Among 14 crystals of space group P-3m1, we look for an effective electron mass of 0.128 mₑ within 0.020 mₑ, computing each candidate with r2SCAN in VASP.

Before the search starts, we list the minimum direct gap of each candidate from earlier calculations.

```
candidate   minimum direct gap (eV)
BaMg2Sb2                      1.929
Y2O3                          5.165
KInBr2                        3.096
Mg4ZnHgO6                     1.494
ScAl2GaO6                     4.140
As2O3                         1.795
CsCu3S2                       1.965
Bi2O3                         1.923
BaSr2Zr3O9                    4.034
Ba3MgNb2O9                    3.479
Sb2O3                         0.971
YIn5N6                        0.863
KAgF2                         2.375
La2YScO6                      2.476
```

For crystals of space group P-3m1, earlier results link a larger minimum direct gap with a larger effective electron mass in most cases. The next choice relies on this.

We start with As2O3. The calculation gives 0.317 mₑ. Too high. Next comes YIn5N6, with a smaller minimum direct gap of 0.863 eV. We obtain 0.116 mₑ. This crystal is the one the search looks for, and the search ends after two runs.